**The hunt through crystals that contain barium for a given effective electron mass**

One by one, 11 crystals that contain barium can be calculated with PBEsol in FLEUR MaX-R8.1. The question is which of them has an effective electron mass of 0.580 mₑ, within 0.010 mₑ. The atomic positions and cell shapes were taken from PBE relaxations done beforehand. Each candidate's minimum direct gap has been calculated before. The values are as follows.

```
candidate         structure  minimum direct gap (eV)
BaTiO3     cubic perovskite                    1.841
Ba2TiPbO6             Fm-3m                    1.325
Ba2ClOF                Cmme                    3.082
BaLiBi                P-62m                    0.487
Ba2TiPbO6            P4/mmm                    0.972
Ba3CdF8               Pm-3m                    4.601
CsBaI3     cubic perovskite                    3.635
Ba2ZrTiO6             Fm-3m                    2.269
Ba2ZrPbO6             Fm-3m                    1.954
BaPbF4                 R-3m                    4.843
BaSrF4               P4/mmm                    6.482
```

Within crystals that contain barium, earlier results link a larger minimum direct gap to a larger effective electron mass in most cases. That link steers the choice.

Calculated first, BaLiBi yields an effective electron mass of 0.097 mₑ.

The value is below the target, so the next choice is BaPbF4, with a larger minimum direct gap of 4.843 eV, and it gives 0.620 mₑ.

If the last two results are joined by a straight line, the target falls at a minimum direct gap of roughly 4.510 eV. Of the remaining crystals, Ba3CdF8 (4.601 eV) is nearest, and it yields 0.581 mₑ.

That matches the target of 0.580 mₑ within the tolerance, so the search ends with this crystal.